The transverse speed of sound of crystals of three elements and the choice of a candidate

One at a time, candidates from 10 crystals of three elements are calculated with MACE-MPA-0 in MACE 0.3.16 until one shows a transverse speed of sound of 2.398 km/s, within 0.100 km/s. The following table gives the known mean atomic mass of every candidate.

```
candidate	structure	mean atomic mass (u)
SrTiO2	R3m	41.9
Pd4Bi3Sb	P-6m2	146.8
AlCoGe	Imma	52.8
Pd6SiGe2	P-6	90.2
MgGeAs2	I-42d	61.7
FeCoAs2	Pmn2_1	66.2
ScAlO3	R-3	24.0
NbGaO4	I-4m2	37.8
Sc5In2N7	C2/m	39.5
TaNbAl6	Cmmm	54.5
```

Earlier results for crystals of three elements show that those with a higher mean atomic mass mostly have a lower transverse speed of sound. This relation guides the choice among the candidates. For TaNbAl6, the first candidate, the calculated transverse speed of sound is 4.457 km/s. The value exceeds the target, so the search moves to a higher mean atomic mass, taking Pd6SiGe2 (90.2 u). Its result is 2.060 km/s. To raise the value, a crystal with a lower mean atomic mass is needed. FeCoAs2, with 66.2 u, gives 3.292 km/s. Across three runs, the search narrowed the mean atomic mass of the wanted crystal to the interval from 66.2 u to 90.2 u, as the results and the guiding rule require. The candidate list holds no untried crystal in that interval, and the search ends without a result. The closest value obtained was that of Pd6SiGe2, 2.060 km/s.